Using rev-vdW-DF2 in CP2K 2026.2, we calculate the formation energy of 9 crystals that contain selenium in sequence until one reaches -0.398 eV/atom within 0.030 eV/atom. The table lists the volume per atom for every candidate, taken from previous calculations.

```
candidate    structure  volume per atom (Å³)
TaSeS            P-6m2                20.832
Ga2SeS           P-6m2                23.660
W2MoSe3S3           Cm                19.634
Al2TeSe            R3m                28.443
ZnSnTeSe         P-6m2                34.765
Zn2Cd2Te3Se        R3m                31.133
Nb3ReSe4S4        P3m1                20.565
HfWMo2Se8         Pmm2                21.858
HfTaSe4          P-6m2                23.183
```

The choice of the next candidate follows a trend seen in earlier results for crystals that contain selenium: a larger volume per atom mostly accompanies a higher formation energy.

1. The first candidate is HfWMo2Se8, with a formation energy of -0.702 eV/atom.
2. To raise the result, the search moves to a larger volume per atom with Al2TeSe (28.443 Å³), which gives -0.603 eV/atom.
3. This is too low, so a crystal with a larger volume per atom follows: Zn2Cd2Te3Se, with 31.133 Å³. It gives -0.445 eV/atom.
4. The result falls short of the target. We turn to ZnSnTeSe, whose volume per atom is larger at 34.765 Å³, and obtain -0.198 eV/atom.

Within the candidate set, the search yields no hit. The expected volume per atom of the wanted crystal, inferred from the results and the guiding rule, lies between 31.133 Å³ and 34.765 Å³. No untried candidate falls in this range. The closest computed value is -0.445 eV/atom, for Zn2Cd2Te3Se.